The share of In replaced by Al is sought at which GaInAs2 (P3m1) has a lattice parameter a of 4.0713 Å, with a tolerance of 0.0090 Å. Calculations with PBEsol in GPAW 26.7.0 decide the question. Only the settings 0, 33.3, 66.7 and 100 % can be computed.

At 0 % the calculation yields 4.1471 Å.
An extreme setting was used first and gave a value above the target. The search is thus confined to the settings on the opposite side, of which 33.3 % is taken next. It yields 4.0981 Å.
A straight line through the two most recent runs puts the target at roughly 52 %. The next run uses 66.7 %, the closest possible setting, and yields 4.0530 Å.
The search ends without a setting within the tolerance. The neighbouring settings 33.3 % and 66.7 % give results on either side of 4.0713 Å. The nearest result is that of 66.7 %, 4.0530 Å. A straight line between the two results gives the target at approximately 53 %.

The table gives every run in order of execution.

```
share replaced (%)   a (Å)
0                   4.1471
33.3                4.0981
66.7                4.0530
```